This entry finds the isotropic strain at which the pressure of Y (hcp) reaches 5.8 GPa, within 2.0 GPa. Calculations with PBE in the unnamed code supply each value. Runs are possible at -5.91, -1.4, +4.95 and +5.32 % only.

The initial setting is −1.4 %, and the result is 1.8 GPa. So far the result is too low, and compressing the lattice raises the pressure. The next run therefore uses −5.91 % and yields 9.6 GPa. The settings −5.91 % and −1.4 % are neighbours, and the target of 5.8 GPa lies between their results, but neither result falls within the tolerance. The closest is −5.91 %, with 9.6 GPa. A straight line between the two results reaches the target at about −3.71 %.